Which biaxial strain in the (0001) plane brings AlGa2InO6 (R3) to the desired density

At which biaxial strain in the (0001) plane does the density of AlGa2InO6 (R3) reach 6.019 g/cm³, within 0.020 g/cm³? To answer this I ran calculations with MACE-MPA-0 in MACE 0.3.16. Please keep in mind that the runs are restricted to -4.5, -3, -1.5 and 0 %.

The calculation at -4.5 %, the first of the series, gave 6.375 g/cm³. With the result too high, I relied on the fact that stretching a crystal usually lowers its density. That points towards -1.5 %, which gave 6.135 g/cm³. A linear estimate based on the last two runs gives about -0.1 %, so I took the nearest available setting, 0 %. It gave 6.022 g/cm³. As this is within the tolerance, no further runs were needed. The search took three runs in total.